Screening crystals of three elements by formation energy

The goal is a formation energy of −1.74 eV/atom, within 0.09 eV/atom. There are 14 crystals of three elements to choose from, and each is calculated with MACE-MPA-0 in MACE 0.3.16 only when needed. Known from earlier calculations, the mean nearest-neighbour distance of each candidate is given in the following table.

```
candidate  structure  mean nearest-neighbour distance (Å)
FeCo2Sn3        Cmmm                                 2.63
Ga3InAs4       Pm-3m                                 2.73
Nb2InC      P6_3/mmc                                 2.42
YMn6Sn6       P6/mmm                                 2.80
Ga7AsP6         Imm2                                 2.39
GaHO2          P2_13                                 1.39
HfSn2O6        P-3m1                                 2.19
ZrTiN         Pmn2_1                                 2.15
Co4WMo         F-43m                                 2.47
Nb2Cu3O8         P-1                                 1.92
CoNi2Pd         C2/m                                 2.52
La2Hg3Pt3       Amm2                                 2.92
ZnSiO3           R-3                                 1.83
GaInS3        I4/mcm                                 2.48
```

Among crystals of three elements, earlier results show that a larger mean nearest-neighbour distance mostly goes with a higher formation energy. We use this to choose the next candidate.

As a first candidate, Ga7AsP6 gives −0.42 eV/atom. The result is too high, so the search moves to a smaller mean nearest-neighbour distance. For Nb2Cu3O8, with 1.92 Å, the value is −1.74 eV/atom. That is within the tolerance, so this crystal is the answer, found after two runs.